At which biaxial strain in the (001) plane does the band gap of Pb8Se5S3 (Pm) reach 1.051 eV, within 0.010 eV? Calculations with mBJ in VASP answer this. The geometry of each crystal was taken from a previous relaxation with rev-vdW-DF2. Calculations can only be carried out at the following settings: -1.6, -0.8, 0, +0.8 and +1.6 %.

At 0 %, the first calculation gives 0.944 eV. Too low so far. To learn which way the value moves, we make a second run at −1.6 %, which gives 0.841 eV.

A linear estimate based on the last two runs gives about +1.66 %. Running at the nearest setting, +1.6 %, yields 1.077 eV. Since the target falls between the values found at 0 % and +1.6 %, we try +0.8 %, which lies between them, and obtain 1.016 eV. No setting meets the target. The target of 1.051 eV falls between the results for +0.8 % and +1.6 %, two neighbouring settings, yet both miss it by more than the tolerance. The nearest result comes from +1.6 %, at 1.077 eV, and a straight line between the two gives roughly +1.26 %.

Every calculation mentioned above appears in the table below, listed in the order it was run.

```
strain (%)  band gap (eV)
0                   0.944
−1.6                0.841
1.6                 1.077
0.8                 1.016
```